**Biaxial strain in the (0001) plane needed for a given minimum direct gap in AlGaO3 (R3c)**

Which biaxial strain in the (0001) plane gives AlGaO3 (R3c) a minimum direct gap of 4.42 eV, within 0.01 eV? Runs with PW91 in SIESTA 5.4.2 settle it. Atomic positions and cells were first relaxed with LDA. Runs are possible only at the following settings: -1, -0.5, 0, +0.5 and +1 %.

The first run, at -0.5 %, gives 4.36 eV. This falls short of the target. To find the direction, a second run is made at 0 %. The result is 4.30 eV. A straight line through the last two runs reaches the target at about -1.00 %. The nearest available setting is -1 %, which gives 4.42 eV. Close enough to the target. Search finished after three runs.